My goal was a lattice parameter c of 7.27 Å for GeSb (NiAs type), within 0.02 Å, by adjusting the share of Ge replaced by Sn. I did the calculations in VASP at the PBE level. Runs are possible only at 0, 25, 50, 75 and 100 %.

I began with 75 %, which gave 7.49 Å. The value was above the target. Since a single run doesn't show the direction, I made a second one at 25 %, which gave 7.28 Å. Close enough to the target, so I stopped here.